# Target in-plane stress for La3Sc3Tl2C2 (P-4m2) and the biaxial strain in the (001) plane that yields it

Search for La3Sc3Tl2C2 (P-4m2): at what biaxial strain in the (001) plane is the in-plane stress equal to 2.02 GPa, within 0.40 GPa? Each run is a PBEsol calculation in VASP. Runs are available only at -3, -1.5, +1.5 and +3 %.

Run 1 at +3 % gives 3.68 GPa.

Current value: too high. It is known that more stretching needs more tensile stress. That points to +1.5 %, which gives 1.99 GPa. That is close enough to 2.02 GPa. Search done after two runs.